## Lattice parameter c of Au2IO3 (R-3m) as a function of pressure

This section records a search for the pressure at which the lattice parameter c of Au2IO3 (R-3m) equals 16.014 Å to within 0.020 Å. All runs used PBEsol in SIESTA. Only the settings 0, 4, 8 and 12 GPa are open to calculation here.

A first calculation at 4 GPa gives 15.918 Å.

The value is too low. With a single run the direction is not yet clear, so I tried 0 GPa next, which gives 15.835 Å.

A straight line through the last two runs reaches the target at about 8.6 GPa. The nearest setting available is 8 GPa, which gives 16.017 Å.

This is within the tolerance, so I ended the search here.